**Search among films with (010) faces for a target electron affinity**

We searched 14 films with (010) faces for one with an electron affinity of 1.50 eV (within 0.10 eV). Candidates were calculated one after another with PBE in CP2K 2026.2. Before these calculations, all structures had already been relaxed with PBEsol.

The table below lists the band gap of each candidate, taken from earlier calculations.

```
candidate        crystal structure              film  band gap (eV)
V2O5(010)                     Pmmn            17.5 Å           1.06
AlGa3As2P2(010)                 Cm             5.9 Å           0.31
Y2Sc3N5(010)                  Immm             4.7 Å           0.52
BaCSNCl(010)                P2_1/m             4.6 Å           4.15
Ge2SnC3(010)                  Imm2  15.0 Å, H-capped           1.60
SiGe3Sn2(010)                   Cm   6.3 Å, H-capped           1.25
MgZnCdO3(010)                   Cm             6.6 Å           1.45
ScIn2Cu3O6(010)               C2/m             9.8 Å           0.62
GaBSO2(010)                   Ima2            18.0 Å           1.17
Ge5Te3S2(010)                   Cm             6.0 Å           0.57
Mg3Cd2O5(010)                 Immm             4.4 Å           1.67
SiGe5(010)                    Imm2   6.0 Å, H-capped           1.33
RbK5Cl6(010)                  C2/m            13.4 Å           4.37
YNbO4(010)                    C2/c            10.9 Å           3.45
```

For films with (010) faces, earlier results indicated that the electron affinity is mostly smaller where the band gap is larger. The choice was guided by this. The search began with SiGe5(010). Its electron affinity was 3.44 eV. Too high. The next candidate, YNbO4(010), had a larger band gap of 3.45 eV and came out at 3.59 eV. The result for YNbO4(010) moved away from the target, against the rule of thumb, so the band gap was not all that counted. The search went on. Since the result was too high, we chose RbK5Cl6(010), with a larger band gap (4.37 eV). Its result was 1.46 eV. It was within the tolerance, so this crystal was the one sought and the search stopped.